We wish to determine the biaxial strain in the (001) plane for which MnAgO2 (Cmcm) has a density of 6.35 g/cm³, allowing a tolerance of 0.01 g/cm³. Each trial is a calculation with PBEsol, carried out in VASP 6.6.1. The search is restricted to the settings at which runs can be performed, namely 0, +1, +2 and +3 %.

Starting at +2 %, we obtain 6.44 g/cm³. As the value found so far is too high and stretching a crystal usually lowers its density, the search continues with +3 %. The result at this setting is 6.35 g/cm³. This lies within the tolerance of the target, and the search ends here after two runs.